Which of 11 tantalum-doped crystals has a change in volume per atom of -1.059 %, within 0.100 %? I calculated the change in volume per atom with CHGNet 0.3.0 in the chgnet package, one candidate at a time.

Values of the distance to the site's neighbours from earlier calculations are available for all candidates. They are listed here.

```
candidate  crystal structure                                                               defect  mean distance to neighbours (Å)
ZrTiSi4               P2_1/m                                           Ta-doped, cell of 24 atoms                           2.7654
TiAlAs                  Fdd2  Ta-doped, +2.4% biaxial strain in the (001) plane, cell of 24 atoms                           2.7903
SrPd2Ge2              I4/mmm                                           Ta-doped, cell of 25 atoms                           3.3501
WMoO6                   P4mm  Ta-doped, −1.5% biaxial strain in the (001) plane, cell of 32 atoms                           1.9181
NbSi2C3                I-4m2                                           Ta-doped, cell of 30 atoms                           2.0926
ZrHfO4                I4_1/a                                           Ta-doped, cell of 24 atoms                           1.9394
ScN                rock salt                                           Ta-doped, cell of 32 atoms                           2.1568
Hf3TiO8                P-43m                                           Ta-doped, cell of 48 atoms                           1.8933
SnSiO4                  P2_1                                           Ta-doped, cell of 24 atoms                           1.9899
WMo3N4                 P-3m1                                           Ta-doped, cell of 32 atoms                           2.2051
MgZnMo2O8                 P2                                           Ta-doped, cell of 24 atoms                           1.9313
```

I relied on a trend seen in earlier results for tantalum-doped crystals: where the distance to the site's neighbours is larger, the change in volume per atom mostly falls.

1. A first run for Ta-doped SnSiO4 gives 10.497 %.
2. Too high, so I looked for a larger distance to the site's neighbours and took Ta-doped SrPd2Ge2 (3.3501 Å). The result is -3.028 %.
3. Too low, so I looked for a smaller distance to the site's neighbours and took Ta-doped TiAlAs (2.7903 Å). The result is -0.303 %.

Outcome of the search: no crystal found. Judging from the results and the rule I followed, the distance to the site's neighbours of the wanted crystal should lie between 2.7903 Å and 3.3501 Å, yet no remaining candidate has a value there. Closest result: Ta-doped TiAlAs, -0.303 %.